Candidates from crystals that contain zinc with a prescribed effective electron mass

Which of 14 crystals that contain zinc has an effective electron mass of 0.28 mₑ within 0.01 mₑ? To answer this, candidates were calculated one after another using r2SCAN+rVV10 as implemented in VASP 6.6.1. The atomic positions and cell parameters used were those obtained from a previous r2SCAN relaxation.

The table below gives the band gap of each candidate, taken from earlier calculations.

```
candidate,structure,band gap (eV)
ZnCdSe2,P-4m2,1.24
Mg2ZnCdO4,P4/mmm,0.81
Zn3Cd2SeS4,R3m,1.69
ZnCd5SeS5,P2,1.48
ZnSiN2,Pna2_1,3.86
ZnIn4CdSe8,C2,1.39
ZnSiO3,Imm2,3.22
ZnCdSiGeO6,R3,3.14
ZnCd2HgS4,P3m1,1.01
ZnAlGaS4,I-4,3.48
ZnAl4CdSe8,C2,2.69
ZnCdHgTe3,Cm,0.65
MgZnSeS,P3m1,2.33
Zn3Te2Se,P3m1,1.13
```

Previous results for crystals that contain zinc show a general tendency for the effective electron mass to be larger when the band gap is larger, and candidates were chosen with this in mind.

1. Starting with ZnCd5SeS5, the calculated effective electron mass is 0.14 mₑ.
2. Since the result is too low, a candidate with a larger band gap was selected, namely ZnCdSiGeO6 (3.14 eV), which gives 0.28 mₑ.

Its value matches the target of 0.28 mₑ within the tolerance, so this is the crystal being looked for.